This study addressed the biaxial strain in the (110) plane required for a volume per atom of 9.702 Å³ in NiO (rock salt), within 0.020 Å³. The volume per atom was calculated with MACE-MPA-0 using MACE. Only the settings -1.6, -0.8, 0, +0.8 and +1.6 % were available for the calculations.

The search began at 0 %, which gave 9.590 Å³. The value obtained so far was too low. Since stretching a crystal usually gives it more volume, the search moved to +1.6 %, which gave 9.793 Å³. Drawing a straight line through the last two points gave an estimate of about +0.88 %. The nearest available setting was +0.8 %, which gave 9.692 Å³. The target of 9.702 Å³ was thus met within the tolerance, and no further runs were made.